The search looks for the biaxial strain in the (0001) plane that brings the density of TiTaAl2 (P3m1) to 6.71 g/cm³ within 0.02 g/cm³, using SevenNet-l3i5 calculations in SevenNet. Runs are possible only at -2.4, -1.2, 0, +1.2 and +2.4 %.

A first run at +1.2 % yields 6.78 g/cm³.

So far the value is too high. Given that stretching a crystal usually lowers its density, +2.4 % is run next and produces 6.70 g/cm³.

The result lies within the tolerance of the target, and the search stops after two runs.